Finding a crystal with the wanted band gap among crystals of three elements

We have 10 crystals of three elements and want the one whose band gap is 4.017 eV, give or take 0.200 eV. Using r2SCAN in the unnamed plane-wave code, we compute the band gap candidate by candidate.

For reference, these are the mean nearest-neighbour distances of the candidates from earlier calculations.

```
candidate  structure  mean nearest-neighbour distance (Å)
ZnSiP2         P-4m2                                2.294
SiGeO4          Cmmm                                1.803
LaRuSi3         I4mm                                2.522
BaTiO3      P6_3/mmc                                2.140
WMoC           I-4m2                                2.080
Si5GePb2          Cm                                2.470
IrGeP         Pmn2_1                                2.358
InI3O9          P6_3                                1.836
HgPbF3           R3c                                2.407
AlCuIr2         P3m1                                2.585
```

Earlier results for crystals of three elements show that those with a larger mean nearest-neighbour distance mostly have a smaller band gap. We use this to guide the choice. The first candidate is LaRuSi3, and its band gap comes out as 0.000 eV. Too low, so we move to a smaller mean nearest-neighbour distance and try InI3O9 (1.836 Å), which gives 4.085 eV. That matches 4.017 eV within the tolerance, so this crystal is our answer.